Locating a crystal with a specified elastic constant C11 among crystals of space group P-4m2

The question was which of 10 crystals of space group P-4m2 had an elastic constant C11 of 59.55 GPa, within 10.00 GPa. The elastic constant C11 was calculated for one candidate at a time with MACE-MPA-0 in MACE 0.3.16. Earlier calculations had provided the volume per atom for every candidate. These values are given in the following table.

| candidate | volume per atom (Å³) |
|---|---|
| Cs2Sr2Br3Cl3 | 40.46 |
| Mn3In2Ru3C2 | 13.35 |
| LiGa3As2Se2 | 23.81 |
| Pt2IN | 19.29 |
| CrFe2Co2Ni7 | 11.18 |
| NbFeCo3Cu3 | 12.17 |
| HfGeO4 | 10.78 |
| InAu2Sn2Sb | 26.14 |
| TaIr2Mo5 | 15.60 |
| CdHgTeS | 31.56 |

For crystals of space group P-4m2, a larger volume per atom had mostly coincided with a lower elastic constant C11 in earlier results, so candidates were selected with this in mind.

The calculation for NbFeCo3Cu3, the first candidate, gave 224.41 GPa. The value exceeded the target, and LiGa3As2Se2, whose volume per atom of 23.81 Å³ was larger, was calculated next. It gave 92.64 GPa. Based on a linear estimate from the last two results, the target corresponded to a volume per atom of about 26.73 Å³. Next came InAu2Sn2Sb, the nearest remaining candidate (26.14 Å³), which gave 77.94 GPa. A straight line through the last two results gave about 29.05 Å³ for the volume per atom at the target. The candidate left closest to this was CdHgTeS, at 31.56 Å³, and it gave 60.57 GPa. This crystal therefore matched the target of 59.55 GPa, and the search was complete after four runs.